The density of crystals that contain oxygen and the search for a target value

Among 13 crystals that contain oxygen, one with a density of 5.921 g/cm³ (tolerance 0.200 g/cm³) is sought. Each candidate is calculated in turn with revPBE in VASP. The mean atomic mass, already known, is listed for each candidate:

```
candidate,structure,mean atomic mass (u)
TiO2,P4_2/mnm,27
HfIn4SiO6,P1,63
BaTiO3,P4mm,47
HfO2,Pca2_1,70
BaO2,I4/mmm,56
CuO,P4_2/mmc,40
MgO,rock salt,20
HfO2,P4_2/nmc,70
SrVO3,cubic perovskite,37
CdO,rock salt,64
Cu2O,Pn-3m,48
PbO2,rutile,80
Sr3SnO,Pm-3m,80
```

For crystals that contain oxygen, earlier results link a higher mean atomic mass mostly to a higher density. The next candidate is picked accordingly.

Start with CdO: 7.615 g/cm³.

Above the target, so a lower mean atomic mass is needed: Cu2O, at 48 u, gives 5.785 g/cm³.

The result meets 5.921 g/cm³ within the tolerance, and this crystal is the one looked for.